Which of 12 crystals that contain selenium has a minimum direct gap of 1.549 eV, within 0.050 eV? We calculate the minimum direct gap for one candidate at a time, using r2SCAN+D3(BJ) in VASP. For each candidate, the volume per atom is already known from earlier calculations. The table shows these values.

```
candidate	volume per atom (Å³)
In2TeSe (C2/m)	29.889
Mg3HgSe2S2 (Cmm2)	24.726
Bi2Te2Se (Cm)	32.666
Pt2SnSe4S2 (C2)	22.911
BaCuSeF (P4/nmm)	20.034
GaBiTeSe2 (R3m)	27.345
BiSbTeSe2 (P2/m)	29.820
MoSeS (C2/m)	19.240
GaTlTeSe (R3m)	30.088
As2Se3 (C2/m)	23.979
Mg3CdSe2S2 (Cmm2)	24.582
In8Se7S (Pm)	29.176
```

For crystals that contain selenium, earlier results show that the volume per atom and the minimum direct gap mostly move in opposite ways. So a larger volume per atom points to a smaller minimum direct gap. I chose candidates with this in mind.

For In2TeSe, the first candidate, we get 0.979 eV. Since the result is too low, we look for a smaller volume per atom. GaBiTeSe2 has 27.345 Å³. Its result is 1.029 eV. The value is too low, so the next crystal needs a smaller volume per atom. We try As2Se3 (23.979 Å³) and get 0.827 eV. The result for As2Se3 moved away from the target. This goes against the rule of thumb. So volume per atom is not all that counts. We continue the search. Since the result is too low, we look for a smaller volume per atom. MoSeS has 19.240 Å³. Its result is 1.583 eV. This is within the tolerance of the target. So this is the crystal we were looking for.